### Matching a target band gap within a set of crystals that contain cadmium

Our question is which of 12 crystals that contain cadmium has a band gap of 0.48 eV, allowing a tolerance of 0.06 eV. We calculate the band gap with LDA in Quantum ESPRESSO, one candidate after another. The structures used here were not relaxed with the same method but had been relaxed beforehand with r2SCAN.

To guide the search, we use the mean atomic mass, which is already known for every candidate and is listed in the following table.

```
candidate,structure,mean atomic mass (u)
CdHgS2,R3m,94
MgAl2Ga2CdO8,Imm2,33
GaCd2AgSeS3,Cm,72
MgCdSe2,P3m1,74
K4CdP2,R-3m,47
Cd4Te3Se,I-42m,114
CdCuSe2,R3m,83
CdPbSe2,P3m1,119
MgCd2Te2S,Imm2,89
ZnCd2HgS4,Pm,77
CdPt3,Cu3Au type,174
Be3CdSeS3,Amm2,39
```

For crystals that contain cadmium, earlier results suggest that a higher mean atomic mass usually goes together with a smaller band gap. This gives us a useful hint about which candidate to try next.

The first candidate is Cd4Te3Se, and the calculation gives a band gap of 0.31 eV. This is too low, so we next try a crystal with a lower mean atomic mass: CdHgS2, whose mean atomic mass is 94 u. It gives 0.00 eV. The rule of thumb did not work for CdHgS2, whose result lies further from the target. The mean atomic mass is evidently not the whole story, and we keep searching. Since the result is too low, the next candidate should have a lower mean atomic mass. GaCd2AgSeS3, at 72 u, gives 0.59 eV. A linear estimate from the last two results gives a mean atomic mass of about 76 u. The closest remaining candidate is ZnCd2HgS4, at 77 u. The result is 0.49 eV. This crystal therefore meets the target of 0.48 eV within the tolerance, and the search stops after four runs.